You want to know what biaxial strain in the (0001) plane brings the density of Ta7Fe6 (R-3m) to 14.598 g/cm³, give or take 0.020 g/cm³. I find out with PBEsol in VASP. Keep in mind that the setup allows -0.8, 0, +0.8 and +1.6 % and nothing else.

At +1.6 %, the first run comes out at 14.281 g/cm³. The value so far is too low. Since stretching a crystal usually lowers its density, I move to +0.8 %, which gives 14.375 g/cm³. A straight line through the last two results points to about -1.10 %. I run -0.8 %, the closest setting available, and it gives 14.602 g/cm³. The run at -0.8 % gives 14.602 g/cm³, close enough to 14.598 g/cm³. I need three runs to get there.